Screening of zinc-doped crystals for a set change in volume per atom

PET-OMAD-S calculations in UPET are run one candidate at a time to find which of 15 zinc-doped crystals has a change in volume per atom of −1.24 %, within 0.04 %.

Values of the distance to the site's neighbours from earlier calculations are collected below for all candidates.

```
candidate      crystal structure                                                               defect  mean distance to neighbours (Å)
Cd8Au5                     I-43m                                           Zn-doped, cell of 26 atoms                           3.0108
LiInO                     P4/mmm  Zn-doped, −1.5% biaxial strain in the (001) plane, cell of 24 atoms                           1.8248
Ga3Sb2As                    P3m1                                           Zn-doped, cell of 24 atoms                           2.5319
Al3Cu2Ir                    Cmmm                                           Zn-doped, cell of 24 atoms                           2.7437
Al5CuWMo                  P4/mmm                                           Zn-doped, cell of 32 atoms                           2.7800
AlPt                       P2_13                                           Zn-doped, cell of 32 atoms                           2.6391
AlGa4AsP4                    R3m                                           Zn-doped, cell of 30 atoms                           2.3495
TiRuGe                    P4/nmm                                           Zn-doped, cell of 24 atoms                           2.6732
TiVSiGe                       Pm  Zn-doped, −0.8% biaxial strain in the (010) plane, cell of 24 atoms                           2.7290
AlGa2PN2                    P3m1                                           Zn-doped, cell of 36 atoms                           2.1141
La2Mg17                 P6_3/mmc                                           Zn-doped, cell of 38 atoms                           3.1539
Ti2Al2NiCu2Ir              P-4m2                                           Zn-doped, cell of 32 atoms                           2.5945
Ba3SrSi8                     R32                                           Zn-doped, cell of 24 atoms                           2.4347
GaAlN2                      P3m1                                           Zn-doped, cell of 36 atoms                           2.0031
AlNi                        R-3m                                           Zn-doped, cell of 32 atoms                           2.5901
```

For zinc-doped crystals, earlier results indicate that the change in volume per atom is mostly smaller where the distance to the site's neighbours is larger, which informs the choice of candidate. Starting with Zn-doped TiRuGe, the change in volume per atom comes out as 0.10 %. Since the result is too high, Zn-doped La2Mg17 is chosen for its larger distance to the site's neighbours (3.1539 Å). It gives −1.26 %. That value lies within the tolerance, and the search among crystals ends here after two runs.